Share of Al replaced by Ge as a means of fixing the lattice parameter c of Al2SbAs (Cm)

Aim: to find the share of Al replaced by Ge at which the lattice parameter c of Al2SbAs (Cm) reaches 7.254 Å, within 0.002 Å. Method: r2SCAN calculations in the unnamed code. The protocol allows calculations at 0, 4.17, 8.33 and 16.67 % and at no intermediate or further settings.

The first run is made at 16.67 % and gives 7.214 Å. Since the result at the extreme setting was already too low, the search continues on the one remaining side with 4.17 %, which gives 7.253 Å. This is within the tolerance, and the search ends.